# Elastic constant C44 of crystals of space group I-4m2 and selection of a candidate

Among 12 crystals of space group I-4m2, a crystal with an elastic constant C44 of 15.73 GPa ± 1.00 GPa is sought. Candidates are calculated one after another using UPET at the PET-OMat-S+D3(BJ) level. The following values of volume per atom were taken from earlier calculations on the candidates.

```json
[
  {"candidate": "Al6GaAs7", "volume per atom (Å³)": 22.80},
  {"candidate": "MgCd2Te3", "volume per atom (Å³)": 34.11},
  {"candidate": "Cd2HgTe3", "volume per atom (Å³)": 34.89},
  {"candidate": "AlGa2SbAs2", "volume per atom (Å³)": 24.75},
  {"candidate": "Zn2HgTe2Se", "volume per atom (Å³)": 28.39},
  {"candidate": "Al2InAs2P", "volume per atom (Å³)": 23.56},
  {"candidate": "MgZn2Te2Se", "volume per atom (Å³)": 27.75},
  {"candidate": "AlIn2As2P", "volume per atom (Å³)": 25.49},
  {"candidate": "Al2GaSbP2", "volume per atom (Å³)": 22.93},
  {"candidate": "Al2BAsP2", "volume per atom (Å³)": 17.80},
  {"candidate": "AlIn4As5", "volume per atom (Å³)": 27.29},
  {"candidate": "Zn3TeSe2", "volume per atom (Å³)": 24.47}
]
```

Among crystals of space group I-4m2, a larger volume per atom has mostly been found together with a lower elastic constant C44 in earlier results, and the search is guided accordingly.

A first calculation for Zn2HgTe2Se gave an elastic constant C44 of 27.63 GPa. As the last result is too high, MgCd2Te3, with a larger volume per atom (34.11 Å³), was calculated next and gave 16.13 GPa. This crystal reproduces 15.73 GPa within the tolerance and is therefore the one that was looked for.